# The Young's modulus of crystals of space group P1: a search for a set value

We look for a Young's modulus of 180 GPa, within 7 GPa, among 15 crystals of space group P1. Each candidate is calculated separately. The method is PET-MAD-S 1.6, the program UPET 0.3.1.

Below is the volume per atom of each candidate, as found in earlier calculations.

```
candidate       volume per atom (Å³)
Hf2NbWO8                        11.0
Ga4B2Sb5P                       23.2
Cd2Cu4Si2Te7Se                  27.6
HfSn3TeSe2S5                    25.6
In8SbAs4PN2                     25.1
AlGaCu2SeS3                     19.2
AlInCu2SeS3                     20.5
Zn4Cd8Te4SeS7                   26.5
Al4B2P5N                        15.5
AlTlCu2SeS3                     21.0
AlGa2In2As5                     24.9
Zr4Se3S5                        22.2
TaNb3As3P                       17.1
Al2GaIn3As4P2                   24.6
ZnCu2GeTeSe3                    23.1
```

For crystals of space group P1, earlier results link volume per atom and Young's modulus. Where the volume per atom is larger, the Young's modulus is mostly lower. This helps us pick candidates. The search begins with ZnCu2GeTeSe3, which gives 68 GPa. The result is too low. A crystal with a smaller volume per atom should help. We choose Al4B2P5N, at 15.5 Å³, and get 184 GPa. The result is close enough to 180 GPa, and the search stops here.